Search among crystals that contain arsenic for a given longitudinal speed of sound

Target: a longitudinal speed of sound of 4.92 km/s, within 0.08 km/s, among 9 crystals that contain arsenic. Each candidate is calculated in turn with MACE-MPA-0 in MACE. Listed below is the mean atomic mass of each candidate, known beforehand.

\begin{tabular}{lrr}
\hline
candidate & structure & mean atomic mass (u) \\
\hline
Al3GaInAs2P3 & Pm & 51 \\
LiGa3As2Se2 & P-4m2 & 65 \\
Ni6BAs2 & P-62m & 57 \\
Al4InSbAs4 & Imm2 & 64 \\
Ga4B2SbAsP4 & C222 & 52 \\
Li4Mg4As3P & P-43m & 32 \\
In4AsP3 & P-43m & 78 \\
Al2In2SbAs2P & P1 & 73 \\
Ti2As2O & Cmcm & 52 \\
\hline
\end{tabular}

Earlier results for crystals that contain arsenic show that those with a higher mean atomic mass mostly have a lower longitudinal speed of sound. This was used to guide the choice.

1. LiGa3As2Se2 is calculated first. Its longitudinal speed of sound comes out as 4.05 km/s.
2. Too low. Next comes Ga4B2SbAsP4, whose mean atomic mass is lower (52 u). Result: 4.93 km/s.

With this, a crystal matching the target of 4.92 km/s is identified. The search ends here.